### Adjustment of biaxial strain in its plane to obtain a given mean nearest-neighbour distance in ZrTaSe4 (single layer)

The search described here concerns the biaxial strain in its plane at which the mean nearest-neighbour distance of ZrTaSe4 (single layer) attains 2.652 Å, allowing a deviation of 0.001 Å. It relies on calculations with PBE, run in GPAW. For this purpose, computations are limited to the values 0, +0.8, +1.6 and +3.2 %.

The first run, at 0 %, gives 2.632 Å. The result so far is too low. The relation that stretching a crystal usually moves its atoms apart determines the side on which the search continues, and the calculation at +1.6 % yields 2.642 Å. The last two runs, joined by a straight line, indicate the target at roughly +3.20 %. The closest setting that can be used is +3.2 %, where the result is 2.652 Å. With this result the target of 2.652 Å is met within the tolerance, and the search is complete.